Among 12 indium-doped crystals, a crystal is sought whose change in volume per atom lies within 0.10 % of 1.46 %. The change in volume per atom is obtained candidate by candidate from r2SCAN calculations in VASP.

The distance to the site's neighbours of each candidate is known from earlier calculations and is listed below.

\begin{tabular}{lrrr}
\hline
candidate & crystal structure & defect & mean distance to neighbours (Å) \\
\hline
ZnHgS2 & P3m1 & In-doped, cell of 36 atoms & 2.580 \\
VAl3 & I4/mmm & In-doped, cell of 36 atoms & 2.796 \\
NiSi & P2\_13 & In-doped, cell of 32 atoms & 2.565 \\
NiO & rock salt & In-doped, cell of 32 atoms & 2.156 \\
MgZn2O3 & R3 & In-doped, cell of 24 atoms & 2.117 \\
VZn3 & Cu3Au type & In-doped, cell of 32 atoms & 2.753 \\
AlGeP & P3m1 & In-doped, cell of 24 atoms & 2.577 \\
Ag5Pb2O6 & P-31m & In-doped, cell of 26 atoms & 2.194 \\
MgMoO4 & P2/c & In-doped, cell of 24 atoms & 2.157 \\
CdSnSe2 & P4/mmm & In-doped, cell of 32 atoms & 3.049 \\
Si2Sn & I-4m2 & In-doped, cell of 30 atoms & 2.563 \\
PbSe2 & I4/mcm & In-doped, cell of 24 atoms & 3.165 \\
\hline
\end{tabular}

Among indium-doped crystals, earlier results indicate that a larger distance to the site's neighbours mostly goes with a smaller change in volume per atom. The selection of candidates is guided accordingly.

The first candidate is In-doped PbSe2, whose change in volume per atom comes out as -0.88 %. The last result is too low, so a crystal with a smaller distance to the site's neighbours was taken next: In-doped VZn3, with a distance to the site's neighbours of 2.753 Å. It gave 1.80 %. From a linear estimate through the last two points, a distance to the site's neighbours of about 2.805 Å is expected to meet the target. In-doped VAl3, with 2.796 Å, lies closest, and it gave 1.46 %. As this agrees with the target of 1.46 %, the crystal in question is the one sought, found after three runs.